Among 10 crystals of space group C2/m that contain nitrogen, one is wanted with a band gap of 1.594 eV, give or take 0.070 eV. The band gap comes from PBEsol calculations in VASP, run for one candidate at a time.

For each candidate, the mean nearest-neighbour distance is known from earlier calculations:

\begin{tabular}{lr}
\hline
candidate & mean nearest-neighbour distance (Å) \\
\hline
YSc2AlN4 & 2.19 \\
Sc2AlInN4 & 2.16 \\
Sc2AlIn2N5 & 2.17 \\
Sc3GaN4 & 2.19 \\
Ca2HgC3N6 & 1.53 \\
Sc2C3N6 & 1.40 \\
La3Sc2N5 & 2.34 \\
Sc2AlIn3N6 & 2.18 \\
TaNb4N5 & 2.16 \\
Hf4SiGeN8 & 1.99 \\
\hline
\end{tabular}

For crystals of space group C2/m that contain nitrogen, earlier results point to a simple pattern: the mean nearest-neighbour distance and the band gap tend to move in opposite directions. A larger mean nearest-neighbour distance mostly means a smaller band gap, and the choice follows from that.

The search starts with Sc3GaN4, which gives 0.480 eV.

The value falls short, so the search turns to Ca2HgC3N6, whose mean nearest-neighbour distance is smaller at 1.53 Å. Its result is 1.597 eV.

This is the crystal that was being looked for, so the search ends here.